### Search of crystals that contain germanium for a wanted band gap

For 12 crystals that contain germanium, the aim was to find one with a band gap of 1.896 eV, within 0.200 eV. The band gap was obtained one candidate at a time, with HSE06 in VASP. The crystal structures had been relaxed with PBE before these calculations were made. The mean atomic mass is already known for every candidate and is listed below:

| candidate | structure | mean atomic mass (u) |
|---|---|---|
| GeSb2Se4 | I-4m2 | 90 |
| Zn2GeSnN4 | Pc | 47 |
| TiGeO4 | I4_1md | 31 |
| TiGeO3 | Amm2 | 34 |
| HfSiGeO6 | P2 | 42 |
| EuGeN2 | P3m1 | 63 |
| ZnGeSnO4 | Pmma | 46 |
| TiGeO4 | Pmmm | 31 |
| Hf3SiGe2O12 | P2 | 50 |
| SiGeO4 | P6_3 | 27 |
| GeSnSeS | Pm | 76 |
| TiGeSe4 | Cmmm | 73 |

For crystals that contain germanium, a higher mean atomic mass has been found in earlier results to go mostly with a smaller band gap. The choice was guided by this.

For EuGeN2, the first candidate, the band gap came out as 0.000 eV.

Too low, so the search moved to a lower mean atomic mass, choosing Zn2GeSnN4 at 47 u. It gave 1.903 eV.

With this value the target of 1.896 eV is reached within the tolerance, and this crystal was taken as the answer after two runs.